Using MACE-MPA-0 in MACE 0.3.16, we went through 16 crystals of space group P-6m2 one candidate at a time, looking for one with an elastic constant C13 of 27 GPa, within 5 GPa.

The volume per atom of each candidate is known from earlier calculations and is listed below.

```
candidate  volume per atom (Å³)
TaNb2CN2                  11.08
ZrHfWC                    16.25
Ag2AuSn                   20.23
Ti4AlInC2                 14.54
Ti4AlInO2                 13.63
Y2AgAuO4                  17.17
Co2SeS                    13.76
Co2NiCu                   11.16
In2Se2S                   27.10
Ta2AsP                    16.29
Ga2Cu3Ag3                 15.25
ZrTa8AlC6                 13.11
InCuSn2                   24.44
NdFeAuSi3                 16.53
MnCoRh6                   13.70
AlNi3Bi                   15.66
```

Earlier results for crystals of space group P-6m2 show that those with a larger volume per atom mostly have a lower elastic constant C13, and we use this to guide the choice among them.

The search starts with Ti4AlInC2, which gives 73 GPa.

The result exceeds the target, which points to a larger volume per atom. We therefore take Y2AgAuO4 (17.17 Å³) and obtain 74 GPa.

The result for Y2AgAuO4 moved away from the target, against the rule of thumb, so the volume per atom is not all that matters here. We continue the search. To bring the result down, we pick a crystal with a larger volume per atom, namely Ag2AuSn (20.23 Å³), and obtain 55 GPa.

A linear estimate from the two latest results points to a volume per atom around 24.74 Å³, and InCuSn2 (24.44 Å³) is the nearest candidate still left. It gives 41 GPa.

The value lies above the target, so we move to In2Se2S, whose larger volume per atom of 27.10 Å³ should help. It gives 25 GPa.

The result falls within the tolerance, so this is the crystal the search was after.